# Finding the share of Cd replaced by Mg that gives Cd (hcp) a chosen mean nearest-neighbour distance

At which share of Cd replaced by Mg does the mean nearest-neighbour distance of Cd (hcp) reach 2.95 Å, within 0.01 Å? Calculations with PBEsol in VASP answer this. Only the settings 0, 16.7, 50, 83.3 and 100 % are available for runs.

Starting at 100 %, the calculation gives 3.16 Å.

The search began at the edge of the available settings, where the result came out too high. This leaves one direction open, and the run with 50 % gives 3.02 Å.

Following a straight line through the last two runs, the target lies near 25 %. The next run uses 16.7 %, the nearest setting, and gives 3.00 Å.

The result approached the target but fell short, so the search continues at 0 %, which gives 2.96 Å.

The result lies within the tolerance, and the search stops here.